We look for the strain along [001] under uniaxial stress that brings the mean nearest-neighbour distance of Hf4N3 (I4/mmm) to 2.229 Å, within 0.001 Å, calculating each setting with PET-OMat-S in UPET. The settings available for the runs are -1.5, -0.75, 0, +0.75 and +1.5 %, and no others.

Run one is at +0.75 %. It gives 2.232 Å.

Because stretching a crystal usually moves its atoms apart and the current value is too high, the next setting to try is 0 %. This yields 2.230 Å.

That is within the tolerance, and the search ends after two runs.